The search covers 10 crystals that contain lead and seeks a band gap of 1.68 eV, within 0.10 eV. Each step is one HSE06@PBE calculation in GPAW. Before these calculations, each structure was relaxed with PBE.

The table lists the known mean atomic mass of each candidate.

```
candidate,structure,mean atomic mass (u)
CdPbTe2,R3m,143.70
Cs2PbF6,Fm-3m,65.22
HfPbO3,P4/mbm,86.74
Sr2Hf3PbO9,P4/mmm,70.79
ZnPb2SeS2,P3m1,103.81
ZrHfPb2O6,P4mm,78.01
MgPbSe2,P3m1,97.36
SnPbO3,C2/m,74.78
Pb6TeSe2S3,P4/mmm,135.41
Si3GePb2N8,Pm,48.81
```

The choice uses a trend from earlier results for crystals that contain lead: where the mean atomic mass is higher, the band gap is mostly smaller. Cs2PbF6 is calculated first and gives 5.57 eV. The value exceeds the target, so the choice moves to a higher mean atomic mass. Pb6TeSe2S3 (135.41 u) gives 0.42 eV. To raise the result, the next crystal has a lower mean atomic mass: ZnPb2SeS2, 103.81 u, giving 1.12 eV. The last two results give a linear estimate of about 78.53 u for the mean atomic mass. Among the rest, ZrHfPb2O6 (78.01 u) is nearest. It gives 3.23 eV. Drawing a straight line through the last two results gives a mean atomic mass of about 96.96 u. The closest remaining crystal is MgPbSe2, at 97.36 u, with 1.61 eV. The search is over: this is the crystal sought. Total: five runs.